### Biaxial strain in its plane as a control on the mean nearest-neighbour distance of InS (single layer)

Calculations with PBEsol in VASP 6.6.1 serve to locate the biaxial strain in its plane at which InS (single layer) reaches a mean nearest-neighbour distance of 2.540 Å, within 0.001 Å. Runs are possible at 0, +0.8, +1.6 and +2.4 % only, so the answer has to be one of these settings.

The first run, at +0.8 %, gives 2.525 Å. The value so far is too low. Since stretching a crystal usually moves its atoms apart, the next setting is +2.4 %, which gives 2.540 Å. With this value inside the tolerance, the search stops after two runs.